We search among 16 crystals that contain chlorine for a crystal with an effective hole mass of 0.62 mₑ, within 0.09 mₑ. We calculate the effective hole mass for one candidate at a time with PBE+D3(BJ) in Quantum ESPRESSO 7.5.

Earlier calculations give the following values of band gap for the candidates.

```
candidate,band gap (eV)
SiPbCl6 (C2),3.417
Br2Cl3F3 (Cm),1.661
NaAuICl (Pmm2),0.834
Ca3MgCl8 (C2/m),4.900
BiSeCl (Pnma),1.651
Sb2Te2ICl (P3m1),0.597
AlCl3 (C2/m),5.113
Al2Se2BrCl (Pmm2),1.216
Al2Cu2Bi2S3Cl8 (P6_3/m),1.215
Cu2ICl (P4mm),0.940
BiCl3 (P-31m),3.034
Cs2TeCl6 (Fm-3m),2.608
SiPCl (Ima2),1.405
Cs2TeBr3Cl3 (Fmm2),2.128
Bi4Se3SCl4 (Pm),1.694
AuCl (P4_2/ncm),1.851
```

For crystals that contain chlorine, a larger band gap mostly goes with a larger effective hole mass in earlier results. We use this trend to choose the next candidate.

For Cs2TeCl6, the first candidate, the calculation gives 2.23 mₑ. Since the result is too high, the next candidate has a smaller band gap. Sb2Te2ICl (0.597 eV) gives 0.56 mₑ. This crystal is therefore the one we look for, and the search ends.